**Matching a target elastic constant C13 within crystals of two elements**

Question: which of 10 crystals of two elements reaches an elastic constant C13 of 84.3 GPa, within 4.0 GPa? I answer it one calculation at a time, with PBEsol in the unnamed code.

The volume per atom of every candidate is already known from earlier calculations. I list them here.

| candidate | structure | volume per atom (Å³) |
|---|---|---|
| Si13Sn | R3 | 20.9 |
| V8Cr | I4/mmm | 12.7 |
| TaNb | P4/nmm | 17.6 |
| In2Ni | P4/mmm | 19.1 |
| TiCu | P3m1 | 14.1 |
| In3Rh2 | P-3m1 | 18.9 |
| CuPd3 | I4/mmm | 13.8 |
| Nb2Ru | I4/mmm | 16.2 |
| Gd2O3 | R-3c | 15.0 |
| Cu2Ir | CdI2 type | 12.5 |

Among crystals of two elements, a larger volume per atom has mostly gone with a lower elastic constant C13 in earlier results. This guides my choice.

I start with Si13Sn. Its elastic constant C13 comes out at 42.5 GPa.

Too low a result was obtained, and the next candidate, TaNb, was picked for its smaller volume per atom of 17.6 Å³. Its result is 152.1 GPa.

Linear estimate: the target lies near a volume per atom of 19.6 Å³. The closest remaining candidate is In2Ni (19.1 Å³), which gives 68.1 GPa.

A straight line through the last two results puts the target at a volume per atom of about 18.8 Å³. Of those left, In3Rh2 comes nearest, at 18.9 Å³. It gives 87.0 GPa.

So this is the one, and I stop here.